The biaxial strain in the (001) plane at which the in-plane stress of In6AsP5 (C222) reaches 0.99 GPa, within 0.20 GPa, is sought by calculations with SevenNet-0 in SevenNet. Calculations can be carried out at -2.4, -1.2, +1.2 and +2.4 % and at no other settings.

A first run is made at -2.4 % and gives -2.24 GPa.

The value obtained so far is too low. Since more stretching needs more tensile stress, +1.2 % was run next, and 1.03 GPa was obtained.

This is within the tolerance, and the search ends after two runs.

Interpolated between the calculated points, the setting for exactly 0.99 GPa is about +1.16 %.